So here's the problem: for MgS (rock salt), what pressure gives a width of the top valence band of 3.06 eV, to within 0.10 eV? We'll work it out with PBE calculations in the unnamed code. We can only run the calculation at a fixed set of settings, namely -2, -1, 0, 3, 7, 15, 30, 50, 75 and 100 GPa.

At 0 GPa, the first calculation comes out at 2.31 eV. That's under the target, and a single run doesn't show the direction. So we try 7 GPa, and that gives 2.54 eV. A linear estimate from the last two points puts the target near 22.8 GPa. So we go to 30 GPa, the closest available setting, and get 3.09 eV. This is close enough to the target of 3.06 eV, and we can stop.